We seek the biaxial strain in the (001) plane for which the density of NbP (I4_1md) equals 6.47 g/cm³ within 0.01 g/cm³. The calculations are done with MACE-MPA-0 using MACE. Only the settings -2, -1, 0, +1 and +2 % were available for the runs.

We begin at +1 %. The result is 6.54 g/cm³. The result so far is too high. It is known that stretching a crystal usually lowers its density. The next run therefore uses +2 %. It gives 6.46 g/cm³. The result is within the tolerance. No further runs are needed.